The question is which biaxial strain in the (001) plane gives Ta2Co11NiMo2 (Amm2) a mean nearest-neighbour distance of 2.473 Å, allowing 0.002 Å. It is settled by MACE-MPA-0 calculations in MACE. Of all possible settings, only -2.25, -1.5, -0.75 and 0 % are covered by calculations.

A first calculation at 0 % returns 2.492 Å. Given that stretching a crystal usually moves its atoms apart, and that the present result is too high, the search continues with −1.5 %. The value there is 2.472 Å. That result meets the target of 2.473 Å within the tolerance, so no further runs are needed.